This section determines the strain along [11-20] under uniaxial stress at which the volume per atom of NbCrSi (P-62m) reaches 14.151 Å³, within 0.006 Å³. The question is answered by calculations with PBE in GPAW 26.7.0. For this purpose, computations are limited to the values -0.8, 0, +0.8 and +1.6 %.

A first calculation is carried out at +0.8 % and returns 14.111 Å³.

It is known that stretching a crystal usually gives it more volume. As the value at this stage is too low, the search proceeds to +1.6 %, which gives 14.155 Å³. This value lies within the tolerance, and the search concludes.